**Searching films that contain cadmium for a given surface energy**

The question is which of 14 films that contain cadmium has a surface energy of 0.64 J/m², within 0.03 J/m². The surface energy is calculated for one candidate at a time with SevenNet-0 in SevenNet.

Here is the mean nearest-neighbour distance for each candidate, taken from earlier calculations:

| candidate | crystal structure | film | mean nearest-neighbour distance (Å) |
|---|---|---|---|
| Zn2CdO3(010) | Imm2 | 10.2 Å | 1.990 |
| MgCdTeS(11-20) | P3m1 | 6.5 Å | 2.517 |
| Mg2ZnCdO4(11-20) | R-3m | 7.7 Å | 2.096 |
| ZnCd2Te3(100) | Imm2 | 4.5 Å | 2.675 |
| Cd2TeSe(11-20) | P3m1 | 9.1 Å | 2.687 |
| MgCd2Te3(11-20) | P3m1 | 7.0 Å | 2.790 |
| MgCdSe2(11-20) | R-3m | 7.9 Å | 2.620 |
| CdSnO3(001) | Pnma | 5.6 Å | 2.085 |
| CdSiSbN(11-20) | P3m1 | 3.9 Å | 1.971 |
| Zn2CdS3(110) | Cmc2_1 | 17.5 Å | 2.373 |
| Al4Cd(10-11) | R-3m | 7.5 Å | 2.781 |
| CdO(110) | zinc blende | 7.2 Å | 2.158 |
| CdHg(11-20) | R-3m | 7.1 Å | 3.038 |
| Cd2SnO4(010) | Pbam | 14.9 Å | 2.137 |

To choose the next candidate, it helps that for films that contain cadmium a larger mean nearest-neighbour distance has mostly gone with a lower surface energy in earlier results.

I started with Cd2SnO4(010), whose surface energy comes out as 0.75 J/m².

This is too high. Going to a larger mean nearest-neighbour distance leads to CdO(110), at 2.158 Å, which gives 0.65 J/m².

This crystal matches the target within tolerance, which ends the search.